The question is which pressure gives ZrMoN2 (R-3m) a Fermi velocity of 4.93 ×10⁵ m/s, with a tolerance of 0.02 ×10⁵ m/s. r2SCAN calculations in GPAW settle it. The available settings are 0, 5, 10 and 20 GPa. No other setting can be run.

Starting at 0 GPa, the result is 4.83 ×10⁵ m/s.

The search began at the limit of the available settings, and the result there was too low. With only one direction left open, the next run took 5 GPa and returned 4.92 ×10⁵ m/s.

Since the result is within the tolerance, the search ends.